### The surface energy of films that contain gallium: a search for a target value

The task is to find, among 13 films that contain gallium, a crystal with a surface energy of 0.406 J/m², give or take 0.040 J/m². Calculations with PBEsol, carried out in SIESTA 5.4.2, are made for one candidate after another. From earlier calculations, we know the mean nearest-neighbour distance of each candidate. The values are collected in the table below.

\begin{tabular}{lrrr}
\hline
candidate & crystal structure & film & mean nearest-neighbour distance (Å) \\
\hline
GaInBiSb(11-20) & R3m & 4.5 Å & 2.72 \\
GaAgSe2(110) & I-42d & 4.3 Å & 2.42 \\
Ga2SbAs(11-20) & R3m & 8.3 Å & 2.52 \\
LiGaO2(001) & I4\_1/amd & 4.3 Å & 2.01 \\
GaInO3(10-10) & P6\_3/mmc & 5.7 Å & 1.97 \\
Ga2PN(11-20) & P3m1 & 5.3 Å & 2.02 \\
GaAs(110) & zinc blende & 4.0 Å & 2.42 \\
Ga2InSbAs2(11-20) & P3m1 & 8.5 Å & 2.54 \\
TiGaSb(100) & Fdd2 & 3.9 Å & 2.62 \\
GaInSb2(11-20) & P3m1 & 8.9 Å & 2.70 \\
GaInSbAs(11-20) & R3m & 6.6 Å & 2.59 \\
HfGaNi2As(100) & I4mm & 5.7 Å & 2.38 \\
GaCuTe2(11-20) & R-3m & 8.1 Å & 2.67 \\
\hline
\end{tabular}

Among films that contain gallium, a larger mean nearest-neighbour distance has mostly gone together with a lower surface energy in earlier results, and the search uses this to decide which candidate to try. Our first calculation is for GaAs(110), and it returns a surface energy of 0.584 J/m². That result is too high, so a crystal with a larger mean nearest-neighbour distance comes next: Ga2SbAs(11-20), whose mean nearest-neighbour distance is 2.52 Å. It gives 0.577 J/m². Since the value lies above the target, we turn to a crystal with a larger mean nearest-neighbour distance, namely TiGaSb(100) with 2.62 Å, and obtain 1.260 J/m². Contrary to the rule of thumb, TiGaSb(100) takes us further from the target. The mean nearest-neighbour distance evidently does not decide everything, and we carry on. Because the last value is too high, the next candidate should have a larger mean nearest-neighbour distance. GaInSb2(11-20), at 2.70 Å, is chosen and yields 0.415 J/m². This crystal is therefore the one the search was looking for.